Finding the pressure at which CsI (CsCl type) has a desired density

This study addressed the pressure required for a density of 4.233 g/cm³ in CsI (CsCl type), within 0.080 g/cm³. The density was calculated with CHGNet 0.3.0 using the chgnet package. Only the settings 0, 2, 4 and 8 GPa were available for the calculations.

A first calculation was performed at 4 GPa and yielded 5.263 g/cm³. Because pressure raises the density and the last result was too high, the search proceeded to 0 GPa. This run gave 4.220 g/cm³. This met the target of 4.233 g/cm³ within the tolerance, completing the search after two runs. Interpolated between the runs, the value of 4.233 g/cm³ corresponded to a setting of about 0.05 GPa.